This search varies the share of Ge replaced by Si for Ge2SnN4 (Pm). The target is a Debye temperature of 536.96 K, give or take 7.00 K. The calculations use PBEsol in the unnamed plane-wave code. The runs are limited to 0, 25, 50, 75 and 100 %.

A run at 50 % comes first. It gives 500.65 K.

The value is too low. With one point the direction is unclear. At 0 %, the second run gives 441.51 K.

By a linear estimate, the target lies at about 81 %. The next run is at 75 %, the nearest available setting. It yields 536.21 K.

The result lies within the tolerance. No further runs are needed.

The runs appear below in the order in which they were carried out.

| share replaced (%) | elastic Debye temperature (K) |
|---|---|
| 50 | 500.65 |
| 0 | 441.51 |
| 75 | 536.21 |